I want to know at which share of In replaced by Ga the mean nearest-neighbour distance of In8SbAsP6 (Cm) reaches 2.4633 Å, within 0.0100 Å. I answer this with MACE-MPA-0 calculations in MACE. The available runs cover 0, 25, 62.5, 75 and 100 % and nothing in between.

The first run, at 75 %, gives 2.4312 Å. The result lies below the target. I do not yet know which way to go, so I try 25 %, which gives 2.5215 Å. From a straight line through the last two runs I expect the target near 57 %, so I go to 62.5 %, the closest available. The result is 2.4579 Å. That is close enough, so no further runs were needed.